The task is to find, among 10 crystals of space group Pm, a crystal whose band gap is 0.69 eV to within 0.05 eV. Each candidate is calculated separately using SIESTA with PBEsol. Here is the mean atomic mass of every candidate, known in advance.

| candidate | mean atomic mass (u) |
|---|---|
| Si5GeSb8 | 84.8 |
| NbV3O10 | 29.0 |
| CsNaH2O2 | 31.7 |
| Al3P2N | 26.2 |
| Ni3PtSi3Ge | 66.0 |
| HfGeSn4N8 | 59.9 |
| ZrWO5 | 50.7 |
| Zr3HfSi4 | 70.6 |
| Ag3Au3Sn2 | 144.0 |
| Al2Ga4SbP5 | 50.8 |

I used a trend from earlier results for crystals of space group Pm. Those with a higher mean atomic mass mostly have a smaller band gap.

First I calculated Ni3PtSi3Ge, and the band gap is 0.00 eV.

The value is too low. So the next pick is CsNaH2O2, whose mean atomic mass is lower, at 31.7 u. It gives 2.54 eV.

From a linear estimate over the last two runs, the mean atomic mass should be about 56.7 u. The closest remaining candidate is HfGeSn4N8 at 59.9 u, which gives 0.26 eV.

A straight line through the last two results puts the target at a mean atomic mass of about 54.6 u. Of the remaining candidates, Al2Ga4SbP5 comes nearest (50.8 u), and it gives 0.58 eV.

Drawing a straight line through the two latest results suggests a mean atomic mass of roughly 47.7 u. The closest remaining crystal is ZrWO5, at 50.7 u, which yields 0.71 eV.

This crystal is the one that matches the target of 0.69 eV, so the search is complete.